For Si (P6_3/mmc), the thickness of a hydrogen-capped film with (0001) faces that brings the ionisation energy to 4.570 eV within 0.007 eV was sought through calculations with PBE in GPAW. Calculations can be performed only at the following settings: 9.5, 12.7, 15.9 and 19.1 Å.

The calculation at 15.9 Å, the first of the series, gave 4.525 eV.

As the value was too low and the direction of change was not yet known, a second run was made at 19.1 Å. It gave 4.497 eV.

Reversing the direction, a run was made at 12.7 Å, which yielded 4.568 eV.

As this falls within the tolerance, no further settings were examined.

In the following table, each run is listed in the order of its execution.

| thickness (Å) | ionisation energy (eV) |
|---|---|
| 15.9 | 4.525 |
| 19.1 | 4.497 |
| 12.7 | 4.568 |